Using PBEsol in the unnamed code, the band gap was computed candidate by candidate to find, among 11 films that contain gallium, one at 0.68 eV within 0.06 eV.

The mean nearest-neighbour distance of each candidate, known from earlier calculations, is listed below.

```json
[
  {"candidate": "AlGa4Bi5(100)", "crystal structure": "Imm2", "film": "9.0 Å", "mean nearest-neighbour distance (Å)": 2.73},
  {"candidate": "Y2ScGaN4(11-20)", "crystal structure": "R3m", "film": "6.6 Å", "mean nearest-neighbour distance (Å)": 2.08},
  {"candidate": "Sr2TaGaO6(100)", "crystal structure": "I4/m", "film": "8.3 Å", "mean nearest-neighbour distance (Å)": 2.02},
  {"candidate": "HfTiGa2As2(100)", "crystal structure": "C2", "film": "8.9 Å", "mean nearest-neighbour distance (Å)": 2.63},
  {"candidate": "Ga5Pt6Ge(110)", "crystal structure": "–", "film": "10 Å, Ge at the surface", "mean nearest-neighbour distance (Å)": 2.52},
  {"candidate": "Ga2O3(001)", "crystal structure": "C2/m", "film": "11.3 Å", "mean nearest-neighbour distance (Å)": 1.85},
  {"candidate": "Ga3AlAs4(11-20)", "crystal structure": "R3m", "film": "4.0 Å", "mean nearest-neighbour distance (Å)": 2.39},
  {"candidate": "AlGaBi2(11-20)", "crystal structure": "P3m1", "film": "8.9 Å", "mean nearest-neighbour distance (Å)": 2.72},
  {"candidate": "GaP(110)", "crystal structure": "zinc blende", "film": "15.4 Å", "mean nearest-neighbour distance (Å)": 2.34},
  {"candidate": "AlGaIn4As6(010)", "crystal structure": "Cm", "film": "12.6 Å", "mean nearest-neighbour distance (Å)": 2.52},
  {"candidate": "GaAlAs2(110)", "crystal structure": "I-42d", "film": "10.0 Å", "mean nearest-neighbour distance (Å)": 2.44}
]
```

Earlier results for films that contain gallium showed that those with a larger mean nearest-neighbour distance mostly had a smaller band gap. This trend guided the choice of candidates.

The search started with Sr2TaGaO6(100) and obtained 3.07 eV. As the result was too high, AlGa4Bi5(100) followed, with a larger mean nearest-neighbour distance of 2.73 Å. It gave 0.16 eV. The last two results, joined by a straight line, pointed to a mean nearest-neighbour distance of about 2.60 Å. Among those left, HfTiGa2As2(100) was closest at 2.63 Å, and it gave 0.00 eV. With HfTiGa2As2(100), the result moved in the wrong direction, which indicated that the mean nearest-neighbour distance was not all that counted. Further candidates were calculated. As the result was too low, GaAlAs2(110) followed, with a smaller mean nearest-neighbour distance of 2.44 Å. It gave 0.68 eV. This crystal was accordingly the one sought, and no further candidates were examined after four runs.